# Screening crystals of space group Fm-3m for a given formation energy

Target: a formation energy of −3.1401 eV/atom, within 0.1000 eV/atom. Candidates: 13 crystals of space group Fm-3m. Method: PBEsol in VASP, one candidate per run.

Each candidate has a mean nearest-neighbour distance from earlier calculations. These are listed below.

```
candidate   mean nearest-neighbour distance (Å)
InAu3                                    2.8594
Ag3Pb                                    2.9259
Cs2GaCuCl6                               2.6527
Ba2ZrNbO6                                2.2142
YScAl2O6                                 1.9737
Cs2LaAgCl6                               2.9086
LaMg2NbO6                                2.1989
La2AlFeO6                                2.0424
Cs2LiInCl6                               2.7483
NaSr2OsS6                                2.5425
Tl3Ag                                    3.2073
LiPt7                                    2.7392
K2PdF6                                   2.1377
```

For crystals of space group Fm-3m, earlier results link a larger mean nearest-neighbour distance to a higher formation energy in most cases. Candidates are chosen with this in mind. The search starts with Tl3Ag, which gives 0.1426 eV/atom. This is too high, so the next candidate has a smaller mean nearest-neighbour distance: K2PdF6, with 2.1377 Å. It gives −2.1344 eV/atom. Since the value is above the target, the search moves to a smaller mean nearest-neighbour distance. YScAl2O6, at 1.9737 Å, yields −3.1620 eV/atom. This crystal is the one sought, and the search stops after three runs.